**Co2Ni2RuSi10 (I4mm): adjusting pressure to reach a wanted volume per atom**

At what pressure does the volume per atom of Co2Ni2RuSi10 (I4mm) come to 12.845 Å³, within 0.040 Å³? Calculations with PET-MAD-S 1.6 in UPET 0.3.1 will settle this. We should keep in mind that runs can only be made at the following settings: 0, 4, 8 and 12 GPa.

We begin at 0 GPa and obtain 13.155 Å³.
The value so far is too high. Since pressure lowers the volume per atom, the next setting should lie on the side this indicates, and so we take 4 GPa, which gives 12.838 Å³.
The result is close enough to the target of 12.845 Å³, and no further runs are needed.
An interpolation between the runs places exactly 12.845 Å³ at roughly 3.91 GPa.